For Zr5TaC4 (P3m1), the task is to find the pressure at which the lattice parameter c comes to 16.21 Å, give or take 0.01 Å. The runs were done with PBE in VASP. Keep in mind that we can only run the calculations at 0, 1.5, 3 and 4.5 GPa, so the answer has to be one of those settings.

The first run, at 0 GPa, gives 16.39 Å. The current result is too high, and pressure usually shortens the lattice parameters. Putting those two together, the next setting to try was 1.5 GPa. It gave 16.32 Å. A linear estimate from the last two runs suggests 3.9 GPa. I ran the nearest available setting, 4.5 GPa, and got 16.21 Å. That is within the tolerance, so the search stops here.

So you can follow the steps, I have put all the runs in a table in the order they were made.

<table>
<tr><th>pressure (GPa)</th><th>c (Å)</th></tr>
<tr><td>0</td><td>16.39</td></tr>
<tr><td>1.5</td><td>16.32</td></tr>
<tr><td>4.5</td><td>16.21</td></tr>
</table>